The question here is which of 8 point defects in crystals that contain sulfur reaches a change in volume per atom of -0.8 %, give or take 0.1 %. We calculated the change in volume per atom one candidate at a time, using PBE+D3(BJ) in VASP.

Earlier calculations give us the distance to the site's neighbours of each candidate, listed in the following table.

| candidate | crystal structure | defect | mean distance to neighbours (Å) |
|---|---|---|---|
| Sn3Se4S2 | Cm | Sb-doped, cell of 27 atoms | 2.9358 |
| ZrHf2SnS8 | P2/m | Ta-doped, cell of 24 atoms | 2.4846 |
| TiMoTe2S2 | P-6m2 | 11.1% Nb | 2.7502 |
| ReMo3S8 | Pmm2 | I-doped, cell of 24 atoms | 2.9625 |
| W3MoSe2S6 | Pm | P-doped, cell of 24 atoms | 2.4234 |
| W3MoS8 | P-6m2 | 16.7% Ta | 2.4381 |
| SnSeS | P3m1 | Cl-doped, cell of 27 atoms | 2.8048 |
| PtSn3S8 | C2/m | Cl-doped, cell of 24 atoms | 2.7594 |

To pick candidates, we used a trend from earlier results for point defects in crystals that contain sulfur. There, a larger distance to the site's neighbours mostly comes with a larger change in volume per atom.

We started with I-doped ReMo3S8, which gives 7.0 %.

Since this is too high, the next candidate should have a smaller distance to the site's neighbours. We chose P-doped W3MoSe2S6 (2.4234 Å) and got -1.3 %.

A straight line through the last two results puts the target at a distance to the site's neighbours of about 2.4559 Å. Of the candidates left, W3MoS8 with 16.7% Ta comes nearest (2.4381 Å), and it gives 0.8 %.

That is where we had to stop. Our results and the search rule point to a distance to the site's neighbours somewhere between 2.4234 Å and 2.4381 Å, and none of the candidates left on the list sits in that range. P-doped W3MoSe2S6 came closest, with -1.3 %.